The question is which of 9 crystals with the zinc-blende structure reaches an elastic constant C11 of 68.9 GPa, with a tolerance of 2.0 GPa. TPSS calculations in VASP test one candidate at a time. Earlier calculations supply the mean nearest-neighbour distance for all candidates, which are listed here.

\begin{tabular}{lr}
\hline
candidate & mean nearest-neighbour distance (Å) \\
\hline
AlN & 1.8996 \\
AlAs & 2.4714 \\
AlP & 2.3776 \\
GaAs & 2.4740 \\
InAs & 2.6691 \\
AlSb & 2.6881 \\
InP & 2.5766 \\
CdSe & 2.6852 \\
GaP & 2.3739 \\
\hline
\end{tabular}

Earlier results for crystals with the zinc-blende structure link mean nearest-neighbour distance and elastic constant C11: where the mean nearest-neighbour distance is larger, the elastic constant C11 is mostly lower. This rule guides the search.

1. The search starts with AlAs, which gives 107.5 GPa.
2. The result is too high. Next is InAs, whose mean nearest-neighbour distance is larger at 2.6691 Å, and it gives 71.9 GPa.
3. Linear estimate from the last two results: a mean nearest-neighbour distance of about 2.6858 Å. The closest remaining candidate is CdSe, at 2.6852 Å, giving 68.3 GPa.

Its result matches the target of 68.9 GPa within the tolerance, and the search stops after three runs.